The aim was to find the share of Al replaced by In for which AlN (zinc blende) has a maximum zone-centre vibration frequency of 537.6 cm⁻¹, to a tolerance of 8.0 cm⁻¹. Calculations were carried out with PET-OMat-S in UPET. Runs are available at 0, 25, 50, 75 and 100 % and at no other settings.

An initial calculation at 50 % returned 635.6 cm⁻¹. The result lies above the target. To establish the trend, a second point was calculated at 25 %, giving 675.3 cm⁻¹.

The step took the value away from the target. A run on the other side, at 75 %, returned 618.3 cm⁻¹. The change was in the correct direction but insufficient, and we therefore proceeded to 100 %, which yielded 540.4 cm⁻¹. The result is within the tolerance, and no further runs were needed. In total the search took four runs.